For Ti2W2Te6SeS (Pm), the aim is a volume per atom of 25.309 Å³, within 0.040 Å³. The biaxial strain in the (001) plane is varied, and each setting is calculated with rev-vdW-DF2 in VASP 6.6.1. Runs can be carried out at -0.75, 0, +0.75 and +1.5 %, and at no other setting.

The first setting tried is -0.75 %. It gives 24.592 Å³. Because stretching a crystal usually gives it more volume, the search can respond to a value that is too low in a definite way. It continues with 0 %. That run gives 24.843 Å³. A straight line through the last two runs reaches the target at about +1.39 %. The nearest available setting is +1.5 %, which gives 25.328 Å³. This meets the target of 25.309 Å³ within the tolerance. Three runs were needed in total.